Among 15 crystals that contain palladium, I looked for one with a density of 7.4 g/cm³ (within 0.4 g/cm³), calculating candidates one by one with PET-OMat-S in UPET.

Below, the candidates are listed with their mean atomic mass, known in advance.

```
candidate	mean atomic mass (u)
CoPd3N (P4/mmm)	78.44
Mg6AuPd (P4/mmm)	56.15
CoNi2PdSi8 (Cm)	42.28
TiPdGe (P-62m)	75.64
Mn2AgPdAs2 (P-4m2)	79.00
GaCu2Ag3Pd2 (Pmmm)	91.66
Ni3PdPt4 (P4mm)	132.85
AgHgPd2 (C2/m)	130.32
Na4NiPdAs4 (C2/m)	55.68
BaPdF4 (I4/mcm)	53.29
La7Pd3 (P6_3mc)	129.16
Pd3Pt (Cu3Au type)	128.59
Co2Ni4PdPt (P2/m)	81.77
CaLaPd4Ge4 (C2/m)	89.52
Pd3Bi2Se2 (C2/m)	127.88
```

Earlier results for crystals that contain palladium show that those with a higher mean atomic mass mostly also have a higher density, and this is used to guide the choice of candidates.

1. Starting with CoNi2PdSi8, the result is 5.1 g/cm³.
2. Since the result is below the target, I chose a crystal with a higher mean atomic mass, namely Mg6AuPd (56.15 u), which gave 4.9 g/cm³.
3. The result for Mg6AuPd moved away from the target, against the rule of thumb, so the mean atomic mass is evidently not all that counts. Since the result is below the target, I chose a crystal with a higher mean atomic mass, namely Mn2AgPdAs2 (79.00 u), which gave 7.8 g/cm³.

That matches the target of 7.4 g/cm³, so this crystal is the one looked for.